### Among crystals of space group P-42m: which crystal has the minimum direct gap we need

Our candidates are 11 crystals of space group P-42m. The goal is a minimum direct gap of 0.49 eV, within 0.10 eV. Each calculation uses PBEsol in Quantum ESPRESSO and covers one crystal. Earlier calculations give the mean nearest-neighbour distance of each candidate. Here they are.

\begin{tabular}{lr}
\hline
candidate & mean nearest-neighbour distance (Å) \\
\hline
AlGaIn2As4 & 2.5103 \\
YAlGa2N4 & 1.9737 \\
AlGa2InP4 & 2.3893 \\
ZrHf3Se8 & 2.6478 \\
Li2AuAsS4 & 2.2940 \\
ScGa2InN4 & 2.0061 \\
Zn4Te2SeS & 2.4412 \\
ScAlGa2N4 & 1.9424 \\
B4SbAs2P & 2.0477 \\
AlGa2InAs4 & 2.4809 \\
ZrHf2TiO8 & 1.9923 \\
\hline
\end{tabular}

Earlier results for crystals of space group P-42m link the two properties the opposite way: a larger mean nearest-neighbour distance mostly comes with a smaller minimum direct gap. This holds for crystals of space group P-42m, and we use it to guide the choice. We start with Zn4Te2SeS. The result is 0.90 eV. We are above the target. So we look for a larger mean nearest-neighbour distance. AlGaIn2As4, at 2.5103 Å, gives 0.23 eV. Draw a straight line through the last two results. It reaches the target near a mean nearest-neighbour distance of 2.4835 Å. The closest remaining candidate is AlGa2InAs4 (2.4809 Å), and it gives 0.44 eV. So the search ends here, after three runs. This is the crystal we wanted.